The question addressed here is at which strain along [111] under uniaxial stress the mean nearest-neighbour distance of GePb (zinc blende) equals 2.717 Å to within 0.001 Å. Calculations with LDA in VASP are used to answer it. The available runs are restricted to the settings -1.6, -0.8, 0, +0.8 and +1.6 %.

A first calculation at 0 % gives 2.726 Å. The last value was too high. Because stretching a crystal usually moves its atoms apart, the search continued at −1.6 %, where the value is 2.707 Å. A straight line through the last two runs reaches the target at about −0.76 %. The nearest available setting is −0.8 %, which gives 2.717 Å. The value is within the tolerance of the target, so the search stops here, after three runs in total.